Using VASP with rev-vdW-DF2, we vary the biaxial strain in the (0001) plane for TaMoTe2Se2 (P-6m2) until its mean nearest-neighbour distance comes to 2.6912 Å, within 0.0010 Å. Only the settings 0, +1.2, +2.4 and +3.6 % can be computed, and the search is restricted to them.

A first run at 0 % yields 2.6792 Å. Setting +1.2 % is tried next and gives 2.6841 Å. The choice follows from the last result being too low, since stretching a crystal usually moves its atoms apart. From the last two runs, a linear estimate gives +2.9 %. At +2.4 %, the closest available setting, the result is 2.6915 Å. This is within the tolerance, so the search stops here.